Find which of 8 crystals that contain nitrogen has a minimum direct gap within 0.10 eV of 2.74 eV. Each candidate is calculated in turn, using RPBE in VASP. Structural relaxation had been carried out beforehand with r2SCAN.

Each candidate's mean atomic mass is already available and is listed here.

\begin{tabular}{lrr}
\hline
candidate & structure & mean atomic mass (u) \\
\hline
Ge3Sn3N8 & C2 & 49.01 \\
BN & wurtzite & 12.41 \\
AlN & zinc blende & 20.49 \\
YGaIn2N4 & Cm & 55.54 \\
AlBN2 & R3m & 16.45 \\
AlN & wurtzite & 20.49 \\
ScBN2 & R3m & 20.95 \\
InBN2 & R3m & 38.41 \\
\hline
\end{tabular}

In earlier results for crystals that contain nitrogen, the mean atomic mass and minimum direct gap mostly move in opposite directions, a higher mean atomic mass going with a smaller minimum direct gap. This shapes the choice.

First, Ge3Sn3N8: 0.75 eV. The value is too low. Moving to a lower mean atomic mass, InBN2 (38.41 u) gives 0.91 eV. Since the value falls short of the target, we choose a lower mean atomic mass: AlN (zinc blende) (20.49 u), which gives 4.22 eV. Too high, so ScBN2 is tried next, with its higher mean atomic mass of 20.95 u. Result: 2.72 eV. That is close enough to the target, so this crystal is the answer.